Locating the biaxial strain in the (11-20) plane at which MgSiO3 (R-3) attains a given density

To establish the biaxial strain in the (11-20) plane that gives MgSiO3 (R-3) a density of 3.98 g/cm³ (tolerance 0.02 g/cm³), a series of r2SCAN calculations was performed with VASP. Runs are available at -3, -1.5, 0, +1.5 and +3 % and at no other settings.

At +3 %, the initial run gave a value of 3.65 g/cm³. The value obtained so far was too low. Since stretching a crystal usually lowers its density, the next run used 0 %, which gave 3.81 g/cm³. From a linear estimate through the last two runs, the target should be reached at roughly -3.2 %. At -3 %, the closest accessible setting, the value was 3.99 g/cm³. The result is within the tolerance, and no further runs were needed. In total the search took three runs.